The task is to find, among 12 crystals that contain vanadium, one with a maximum zone-centre phonon frequency without LO shift of 666.9 cm⁻¹ ± 20.0 cm⁻¹. Candidates are calculated one by one with PET-MAD-S 1.6 in UPET 0.3.1. The candidates and their volumes per atom from earlier calculations are listed in the table.

\begin{tabular}{lr}
\hline
candidate & volume per atom (Å³) \\
\hline
Ti2VC2N (I4mm) & 9.6 \\
Rb4VGaF12 (P-3m1) & 16.4 \\
ZrTi2VSi4 (Pmm2) & 15.3 \\
Ta3VSe10 (Cm) & 29.5 \\
HfNb2V2N5 (R3m) & 10.2 \\
ZrV5CN5 (P3m1) & 9.1 \\
Ta3VS10 (Pmm2) & 21.6 \\
NbVSiC (R3m) & 12.8 \\
NbV2Si6 (C2/m) & 13.1 \\
TaVGe (P3m1) & 16.1 \\
ScVSbP (P6\_3mc) & 18.5 \\
Na2VNO6 (R32) & 13.4 \\
\hline
\end{tabular}

Earlier results on crystals that contain vanadium give a trend. Where the volume per atom is larger, the maximum zone-centre phonon frequency without LO shift is mostly lower. The choice of candidate follows it.

1. The search starts with TaVGe, whose maximum zone-centre phonon frequency without LO shift is 302.6 cm⁻¹.
2. This is below the target. A candidate with a smaller volume per atom is needed, and ZrV5CN5 (9.1 Å³) is chosen. It gives 758.9 cm⁻¹.
3. By a straight line through the last two results, the target lies near a volume per atom of 10.5 Å³. HfNb2V2N5 comes closest among the rest (10.2 Å³) and gives 612.1 cm⁻¹.
4. The result is below the target, so a crystal with a smaller volume per atom comes next. This is Ti2VC2N, with 9.6 Å³. Its result is 654.9 cm⁻¹.

This crystal meets the target of 666.9 cm⁻¹. The search stops here.